### Searching crystals that contain lithium for a set volume per atom

The task was to find, among 11 crystals that contain lithium, one whose volume per atom was 8.713 Å³ within 0.500 Å³. Candidates were calculated one at a time with PBE in GPAW 26.7.0.

For guidance, the mean atomic mass was already available for every candidate, as listed.

```
candidate	structure	mean atomic mass (u)
LiAgB2C2	P-3m1	26.7
Li2Mg3As2Te	P4/mmm	45.5
Li2HgI4	P-42m	103.2
LiCu3Si2	P-3m1	42.3
LiAgH3	R3c	23.6
Li2ScTaCo4	R-3m	59.4
LiMgC12	P6/mmm	12.5
LiCu	P4/mmm	35.2
Li4Zn2SnPb	R-3m	60.6
Li9Pb4	P6_3/mmc	68.6
LiBe2GePb	P4/nmm	61.0
```

The choice was guided by earlier results for crystals that contain lithium: a higher mean atomic mass mostly went with a larger volume per atom. We started with LiCu3Si2, which gave 14.747 Å³. The result was above the target, so LiAgH3 came next, at a lower mean atomic mass of 23.6 u. It gave 9.575 Å³. This was too high, so the next candidate had a lower mean atomic mass: LiMgC12, at 12.5 u. It gave 8.798 Å³. It met the target of 8.713 Å³, so no further crystals were examined.